Target: a volume per atom of 19.307 Å³ for ZnS (P3m1), within 0.020 Å³. The biaxial strain in the (0001) plane is varied, and each run is calculated with Stillinger-Weber in LAMMPS. Runs can be made at -3, -2, -1 and 0 % and at no other settings.

Starting at 0 %, the result is 19.749 Å³.

The value so far is too high. Since stretching a crystal usually gives it more volume, the next setting is −1 %, which gives 19.584 Å³.

The last two runs, joined by a straight line, point to about −2.7 %. The nearest setting, −3 %, gives 19.309 Å³.

This satisfies the target within tolerance, and the search ends.